Question: at what strain along a shortest lattice vector under uniaxial stress does the band gap of Bi2Sb2Te5Se (single layer) reach 0.683 eV, within 0.007 eV? I answered this with WC calculations in FLEUR. The input structures are PBEsol-relaxed. There are no runs outside 0, +0.75, +1.5 and +3 %, so intermediate settings cannot be checked.

A first run at +1.5 % yields 0.610 eV. Too low. With a single point the direction is unknown, so a second run at 0 %: 0.678 eV. That is within the tolerance of the target, so the search stops here after two runs.